One candidate at a time, calculations with PBEsol in VASP determine the volume per atom until one of 10 crystals that contain tellurium gives 23.5 Å³ within 0.6 Å³.

The table below gives the known mean atomic mass for all candidates.

<table>
<tr><th>candidate</th><th>structure</th><th>mean atomic mass (u)</th></tr>
<tr><td>MgZnTe2O8</td><td>P2</td><td>39.4</td></tr>
<tr><td>Zn5Te4Se</td><td>Cm</td><td>91.6</td></tr>
<tr><td>Mg8Cd2TeSeS8</td><td>Pm</td><td>44.1</td></tr>
<tr><td>Zn5TeSe4</td><td>Imm2</td><td>77.0</td></tr>
<tr><td>MnPtTe2</td><td>Pmma</td><td>126.3</td></tr>
<tr><td>Cd3TeO6</td><td>P2_1/c</td><td>56.1</td></tr>
<tr><td>Zn2HgTeS2</td><td>P3m1</td><td>87.2</td></tr>
<tr><td>Cu2HgGeTe4</td><td>I-4</td><td>113.8</td></tr>
<tr><td>CdPb2Te3</td><td>P-3m1</td><td>151.6</td></tr>
<tr><td>Mn2TeS</td><td>R-3m</td><td>67.4</td></tr>
</table>

Among crystals that contain tellurium, a higher mean atomic mass mostly goes with a larger volume per atom, according to earlier results. The search uses this to choose candidates.

The first result, for Cd3TeO6, is 12.6 Å³.

Since the value lies below the target, the search picks Cu2HgGeTe4, whose mean atomic mass of 113.8 u is higher. It gives 28.1 Å³.

By a linear estimate, the target corresponds to a mean atomic mass of about 96.7 u. Of the candidates left, Zn5Te4Se with 91.6 u comes closest and returns 26.8 Å³.

The result exceeds the target. The search moves to a lower mean atomic mass and takes Mn2TeS (67.4 u), which gives 18.0 Å³.

A straight line through the last two results reaches the target at a mean atomic mass near 82.5 u. Nearest among those left is Zn2HgTeS2 (87.2 u), with a result of 23.8 Å³.

With this match, the search concludes after five runs.